Using r2SCAN in the unnamed plane-wave code, we will calculate the substitution energy of 11 antimony-doped crystals one by one until we find one at 6.489 eV, allowing a deviation of 0.300 eV.

Since the distance to the site's neighbours of each candidate was calculated earlier, we can list it right away:

| candidate | crystal structure | defect | mean distance to neighbours (Å) |
|---|---|---|---|
| ScInSe2 | R3m | Sb-doped, cell of 52 atoms | 3.007 |
| Si9Ge5 | R3m | Sb-doped, cell of 42 atoms | 2.593 |
| WMoSe4 | – | Sb-doped, sheet, cell of 36 atoms | 2.765 |
| Nb3Si | Pm-3n | Sb-doped, cell of 32 atoms | 2.937 |
| Zr5Si3 | P6_3/mcm | Sb-doped, cell of 48 atoms | 3.005 |
| Fe6Ge2B | P-62m | Sb-doped, cell of 27 atoms | 2.580 |
| Al2SiGeO7 | Cm | Sb-doped, cell of 44 atoms | 1.934 |
| Zn2CdHgS4 | P3m1 | Sb-doped, cell of 32 atoms | 2.711 |
| Li2MgBi | P4/mmm | Sb-doped, cell of 32 atoms | 3.050 |
| Zr2TaNb5N5 | Pmm2 | Sb-doped, cell of 26 atoms | 2.465 |
| NiPt5SiGe3 | Amm2 | Sb-doped, cell of 30 atoms | 2.656 |

What do earlier results for antimony-doped crystals tell us? Mostly, a larger distance to the site's neighbours goes together with a lower substitution energy, and we will let this guide the choice. First on the list is Sb-doped NiPt5SiGe3, which gives a substitution energy of 0.599 eV. This is too low, so a crystal with a smaller distance to the site's neighbours is taken next: Sb-doped Al2SiGeO7, with 1.934 Å. It gives 7.394 eV. The value lies above the target. A crystal with a larger distance to the site's neighbours is therefore next: Sb-doped Zr2TaNb5N5, whose distance to the site's neighbours is 2.465 Å. It gives 4.306 eV. After three runs, it is time to take stock. The rule behind the search, together with the results we have, places the wanted distance to the site's neighbours between 1.934 Å and 2.465 Å. No candidate that is still untried lies in that range. Of everything computed, Sb-doped Al2SiGeO7 came nearest, at 7.394 eV.